This search goes through 12 films that contain zinc to find one with an ionisation energy of 6.7 eV, within 0.1 eV. The ionisation energy is calculated with HSE06 in VASP, one candidate at a time.

The table below collects the band gap for all candidates, known from earlier calculations.

```json
[
  {"candidate": "LaZnPO(100)", "crystal structure": "P4/nmm", "film": "12.0 Å", "band gap (eV)": 1.95},
  {"candidate": "Ba2ZnAsN(010)", "crystal structure": "P2_1/m", "film": "8.3 Å", "band gap (eV)": 1.34},
  {"candidate": "MgZnTe2(110)", "crystal structure": "I-42d", "film": "20.0 Å", "band gap (eV)": 2.84},
  {"candidate": "MgZn2P2(11-20)", "crystal structure": "P-3m1", "film": "3.9 Å", "band gap (eV)": 2.17},
  {"candidate": "ZnAl4As4Se(11-20)", "crystal structure": "R3m", "film": "6.0 Å", "band gap (eV)": 1.05},
  {"candidate": "Zn4CdTeSe4(11-20)", "crystal structure": "R3m", "film": "6.1 Å", "band gap (eV)": 2.63},
  {"candidate": "Zn3HgS4(11-20)", "crystal structure": "P3m1", "film": "9.6 Å", "band gap (eV)": 2.68},
  {"candidate": "CdZnS2(110)", "crystal structure": "I-42d", "film": "4.0 Å", "band gap (eV)": 3.46},
  {"candidate": "Y2ZnNiO6(11-20)", "crystal structure": "R-3", "film": "10.9 Å", "band gap (eV)": 2.03},
  {"candidate": "ZnAlAsSe(11-20)", "crystal structure": "R3m", "film": "6.0 Å", "band gap (eV)": 1.77},
  {"candidate": "Zn3Hg2Se5(100)", "crystal structure": "Imm2", "film": "8.2 Å", "band gap (eV)": 2.07},
  {"candidate": "ZnAlNO(100)", "crystal structure": "Pca2_1", "film": "13.7 Å", "band gap (eV)": 3.02}
]
```

Here a trend helps: among films that contain zinc, a larger band gap mostly goes with a higher ionisation energy, according to earlier results. This guides which candidate to try next.

1. Starting with ZnAlNO(100), the calculation yields 6.2 eV.
2. That falls short, so the next candidate is CdZnS2(110), with a larger band gap of 3.46 eV. Its result is 6.7 eV.

This is the crystal we were looking for, so the search is finished.